# Selecting from crystals that contain nickel by minimum optical phonon frequency

The question was which of 12 crystals that contain nickel came to a minimum optical phonon frequency of 162 cm⁻¹, within 3 cm⁻¹. Candidates were calculated one after the other with MACE-MPA-0 in MACE.

Known from previous calculations, the bulk modulus of the candidates was as follows.

| candidate | structure | bulk modulus (GPa) |
|---|---|---|
| NbNi6Mo | P-6m2 | 217 |
| Co2NiRh | P3m1 | 213 |
| MnCo2NiB4 | Pm | 238 |
| CoNi3 | C2/m | 217 |
| Sr3Ni2O5 | Immm | 75 |
| AlNi3Bi | P-6m2 | 119 |
| Ti2NiMo | P4/mmm | 138 |
| NiPbBi2O6 | R3 | 96 |
| Al3CoNiPt | C2/m | 182 |
| Fe4Ni3Pt | Cmmm | 182 |
| Fe2Ni5Pt | Cmmm | 215 |
| Ni2Pd | I4/mmm | 188 |

The next candidate was chosen using earlier results for crystals that contain nickel, in which a higher bulk modulus mostly came with a higher minimum optical phonon frequency. The first crystal calculated was Ni2Pd, with a result of 135 cm⁻¹. The last result was below the target. Next was MnCo2NiB4, chosen for its higher bulk modulus of 238 GPa, and it gave 162 cm⁻¹. That matched the target of 162 cm⁻¹ within the tolerance, and the search among crystals stopped here.